**Finding the thickness of a film with (11-20) faces at which HfSiC2 (P3m1) has the band gap we want**

The goal is a band gap of 1.32 eV for HfSiC2 (P3m1), within 0.04 eV. We look for the thickness of a film with (11-20) faces that gives it. The runs use WC in GPAW. The atoms were not relaxed in these runs. That step had been done before, with r2SCAN. The catch is that runs exist for 5, 6.7, 8.4 and 10.1 Å and for nothing in between.

The search begins at 6.7 Å, which gives 1.14 eV.

The value is below the target. We do not yet know the direction, so the next run is at 5 Å. That gives 0.42 eV.

That made things worse. So we try 8.4 Å instead, going the other way. It gives 1.22 eV.

That step went the right way, but not far enough. So we go further, to 10.1 Å. It gives 1.31 eV.

This is close enough to 1.32 eV. We are done, after four runs.